Which of 12 crystals of the WC type has a lattice parameter c of 2.57 Å, within 0.08 Å, is determined by calculating the lattice parameter c for one candidate at a time with PBEsol in VASP 6.6.1. Known values of mean atomic mass for all candidates are given in the following table.

\begin{tabular}{lr}
\hline
candidate & mean atomic mass (u) \\
\hline
InP & 72.9 \\
FeNi & 57.3 \\
TiCu & 55.7 \\
GaP & 50.3 \\
ZrHf & 134.9 \\
CrC & 32.0 \\
FePd & 81.1 \\
CrN & 33.0 \\
MoC & 54.0 \\
HfV & 114.7 \\
FePt & 125.5 \\
InN & 64.4 \\
\hline
\end{tabular}

A trend is known from earlier results for crystals of the WC type: a higher mean atomic mass mostly goes with a larger lattice parameter c. It is applied here to guide the choice.

The first candidate is InP, with a calculated lattice parameter c of 3.41 Å.

With the result too high, CrN is calculated next, as its mean atomic mass of 33.0 u is lower. The value obtained is 2.57 Å.

This result is close enough to 2.57 Å, and the crystal is taken as the one sought. In total, two runs were made.